Finding the biaxial strain in the (100) plane that gives AuHO (Aem2) the wanted density

Using the chgnet package with CHGNet 0.3.0+D3(BJ), we search for the biaxial strain in the (100) plane at which the density of AuHO (Aem2) comes to 9.60 g/cm³ within 0.02 g/cm³. Runs are only possible at the following settings: -2.4, -1.6, -0.8 and 0 %.

The first run, at -0.8 %, gives 9.69 g/cm³. So far the value is too high. Since stretching a crystal usually lowers its density, the next run moves to the side that this points to, with 0 %, and gives 9.60 g/cm³. With the result inside the tolerance around the target of 9.60 g/cm³, the search is complete.